MACE-MPA-0 calculations in MACE are run on 11 crystals that contain palladium, one at a time, until one shows a Debye temperature of 185.1 K within 5.0 K.

Each candidate's volume per atom is already available from earlier calculations, as shown here.

```json
[
  {"candidate": "FeNiPdIr", "structure": "Pmmm", "volume per atom (Å³)": 13.4},
  {"candidate": "Fe4PdRu", "structure": "Cmmm", "volume per atom (Å³)": 13.2},
  {"candidate": "PdMo3", "structure": "Cu3Au type", "volume per atom (Å³)": 15.6},
  {"candidate": "Fe3Pd", "structure": "C2/m", "volume per atom (Å³)": 13.0},
  {"candidate": "Mn2Ni4AuPd", "structure": "Pmmm", "volume per atom (Å³)": 13.1},
  {"candidate": "K2PdF4", "structure": "I4/mmm", "volume per atom (Å³)": 17.9},
  {"candidate": "Pd2RhIr", "structure": "C2/m", "volume per atom (Å³)": 14.7},
  {"candidate": "Ta2AuPd", "structure": "Pmmm", "volume per atom (Å³)": 16.9},
  {"candidate": "NiPdH4S2O10", "structure": "P-1", "volume per atom (Å³)": 11.1},
  {"candidate": "Ag2PdSn", "structure": "Pm", "volume per atom (Å³)": 18.4},
  {"candidate": "PdWMoSi3", "structure": "Amm2", "volume per atom (Å³)": 14.0}
]
```

In earlier results on crystals that contain palladium, the Debye temperature was mostly lower for those with a larger volume per atom. This trend guides the choice. The search starts with NiPdH4S2O10, which yields 362.0 K. The result lies above the target. A crystal with a larger volume per atom comes next, Ta2AuPd (16.9 Å³), and gives 267.0 K. This is too high, so the next candidate has a larger volume per atom: Ag2PdSn, at 18.4 Å³. It gives 182.8 K. This crystal is the match, and the search concludes.